At which biaxial strain in the (100) plane does the in-plane stress of TaVO5 (Pmn2_1) reach 5.9 GPa, within 0.7 GPa? I answer this question with calculations using PET-OMat-S in UPET. The available data are limited to the settings -3, -1.5, +1.5 and +3 %.

At -1.5 %, the starting point, the result is -4.0 GPa.

The value so far is too low. Since more stretching needs more tensile stress, I move to +3 %, which gives 5.6 GPa. This meets the target of 5.9 GPa within the tolerance, which concludes the search.